Finding the biaxial strain in the (001) plane that gives IrO2 (rutile) the wanted density

This memo records a search for the biaxial strain in the (001) plane at which IrO2 (rutile) reaches a density of 11.71 g/cm³, give or take 0.02 g/cm³. All runs use PBEsol in VASP 6.6.1. Runs are available only at -1.5, -0.75, 0, +0.75 and +1.5 %.

My first setting was +0.75 %, which gives 11.58 g/cm³. It is known that stretching a crystal usually lowers its density. The value I have is too low, so I stepped to 0 % on the appropriate side and obtained 11.70 g/cm³. The result is within tolerance of the target, so no further runs are needed. Total: two runs.